The goal is a magnetocrystalline anisotropy per volume of 0.6 MJ/m³, within 0.1 MJ/m³. We test 8 crystals that contain iron one by one, using LDA in GPAW. Earlier calculations give the orbital moment of the most magnetic element of each candidate:

```
candidate	structure	orbital moment of the most magnetic element (μB)
FePt	P4/mmm	0.0831
Fe2CoGe	F-43m	0.0474
FeNi	P4/mmm	0.0667
MnFe	CsCl type	0.0407
MnFe3Co2	P-3m1	0.0629
MnFe2Co	P4/mmm	0.0574
Ti2MnAl2FePt2	P-4m2	-0.0129
FeCu	P4/mmm	0.0691
```

For crystals that contain iron, orbital moment of the most magnetic element and magnetocrystalline anisotropy per volume mostly rise together in earlier results. A higher orbital moment of the most magnetic element therefore suggests a higher magnetocrystalline anisotropy per volume.

The search begins with Fe2CoGe, which gives 0.0 MJ/m³. Since the value is too low, we try MnFe2Co. Its orbital moment of the most magnetic element of 0.0574 μB is higher. The result is 0.6 MJ/m³. This is the crystal sought. In total, two runs were made.